For SiO2 (rutile), the strain along [001] under uniaxial stress giving a volume per atom of 7.961 Å³ within 0.007 Å³ is searched for, using PBEsol as implemented in VASP. The settings considered here are restricted to 0, +1.5, +3 and +4.5 %.

The search is begun at 0 %, where 7.867 Å³ is found. It is known that stretching a crystal usually gives it more volume. With the current value too low, the calculation was therefore repeated at +3 %, which yielded 7.965 Å³. With this value, the target of 7.961 Å³ is met within the tolerance, so the search was ended after two runs.